### Which of the crystals that contain magnesium comes closest to the wanted transverse speed of sound

We want to find, among 11 crystals that contain magnesium, one whose transverse speed of sound is 3.32 km/s to within 0.10 km/s. Each candidate is calculated in turn with SevenNet-l3i5+D3(BJ) in SevenNet 0.13.0.

From previous calculations we already know the volume per atom of each candidate. These values are listed here.

| candidate | volume per atom (Å³) |
|---|---|
| Mg2AlGa3O8 (R-3m) | 10.32 |
| MgSc2PbO6 (Imm2) | 12.25 |
| Mg4TeSe3 (Cm) | 27.46 |
| MgCd3Te2Se2 (P3m1) | 31.21 |
| Mg3As2 (P-3m1) | 20.54 |
| MgZn4CdTe6 (Cm) | 30.21 |
| Li2MgSb2O7 (I4/mmm) | 11.47 |
| Mg2TiSiO6 (R3) | 9.57 |
| Mg3Ti2ZnSi2O12 (P1) | 10.95 |
| Mg4ZnCdTe6 (Cm) | 32.56 |
| MgZnCdO3 (P2_1/m) | 10.84 |

For crystals that contain magnesium, earlier results suggest that the volume per atom and the transverse speed of sound mostly move in opposite directions, so those with a larger volume per atom tend to have a lower transverse speed of sound. This guides the choice. For Mg3As2, the first candidate, the calculation yields 2.57 km/s. Below target. A candidate with a smaller volume per atom is taken: MgSc2PbO6, volume per atom = 12.25 Å³, giving 3.29 km/s. This crystal meets the tolerance, and the search closes after two runs.